Setting the density of LuB2 (P6/mmm) with the share of Lu replaced by Hf: a worked example

The target is a density of 11.11 g/cm³ for LuB2 (P6/mmm). A deviation of up to 0.08 g/cm³ is acceptable. We change the share of Lu replaced by Hf and calculate with PET-OMAD-S in UPET 0.3.1. Keep in mind that only a few settings are available. They are 0, 33.3, 66.7 and 100 %.

Let us start with 66.7 %. The result is 10.96 g/cm³.

The value falls short of the target. To learn which way to go, we need another point. At 33.3 % we obtain 10.62 g/cm³.

That step took us away from the target. We turn around and try 100 %. We get 11.35 g/cm³.

Between 66.7 % and 100 % there are no more settings to try. The target of 11.11 g/cm³ sits between their two results. Both results fall outside the tolerance. We report 66.7 % as the closest, with 10.96 g/cm³. A straight line through both results meets the target near 80 %.